# Controlling the strain normal to the plane of SiGe (P-6m2) with the biaxial strain in the (0001) plane: a worked exercise

Exercise: find the biaxial strain in the (0001) plane for which the strain normal to the plane of SiGe (P-6m2) equals 0.210 % to within 0.040 %. We use PBE, as implemented in CP2K. The allowed settings are -1.6, -0.8, +0.8 and +1.6 %, and no others.

The first run is at +0.8 %. It gives -0.197 %. Physics helps here: a crystal that is stretched in a plane usually gets thinner across it. The current value is too low. So we move to -1.6 %. Its result is 0.441 %. A linear estimate from the last two runs gives about -0.73 %. The nearest setting we can use is -0.8 %. There the value is 0.214 %. This is within the tolerance. The search ends here.